### Finding the pressure that gives NbAl6W (P4/mmm) a chosen change in volume per atom

Which pressure gives NbAl6W (P4/mmm) a change in volume per atom of -2.520 %, within 0.300 %? We answer this with PBEsol calculations in the unnamed code. We treat the settings as a discrete list: 4, 8, 12 and 16 GPa. A run at any value outside this list is not possible.

We begin at 16 GPa, which gives -8.893 %. Our first choice is the setting at one end of the range, and the result is too low. Only one side is left to search. We continue with 12 GPa, which gives -7.016 %. A linear estimate from the last two runs points to about 2.4 GPa. We run at 4 GPa, the closest setting we have, and get -2.627 %. The result matches -2.520 % within the tolerance, which ends the search.